Share of O replaced by P and the lattice parameter a of Y3TiO6 (P-62m)

The aim is to find the share of O replaced by P at which the lattice parameter a of Y3TiO6 (P-62m) reaches 6.9724 Å, within 0.0080 Å. Calculations with PET-OMat-S in UPET 0.3.1 are used to answer this. Because the runs were restricted to 0, 5.56, 8.33 and 16.67 %, intermediate settings are not considered here.

The search begins at 8.33 %, where the result is 6.9499 Å. With the result below the target and no direction yet known, a second run at 0 % is needed. It gives 6.8210 Å.

Reversing direction after the wrong step, the next run is made at 16.67 % and yields 6.9734 Å. Since the target of 6.9724 Å is met within the tolerance, the search stops here. An interpolation between the calculated points places exactly 6.9724 Å at about 16.32 %.